At which biaxial strain in the (11-20) plane does the mean nearest-neighbour distance of Ge3TeSeS (P3m1) reach 2.681 Å, within 0.002 Å? I answer this question with PET-OMat-S calculations in UPET. The settings at which I am able to carry out runs are -2.25, -1.5, -0.75 and 0 %.

At -1.5 % the calculation gives 2.667 Å. My result is too low at this point. Since stretching a crystal usually moves its atoms apart, the next setting should be 0 %. It gives 2.686 Å. The runs at -1.5 % and 0 % bracket the target. A run at -0.75 %, in between, gives 2.678 Å. Between the neighbouring settings -0.75 % and 0 % the result passes 2.681 Å, but neither of them comes within the tolerance. Of the two, -0.75 % is closer, giving 2.678 Å. If I draw a straight line between them, it meets the target at roughly -0.47 %.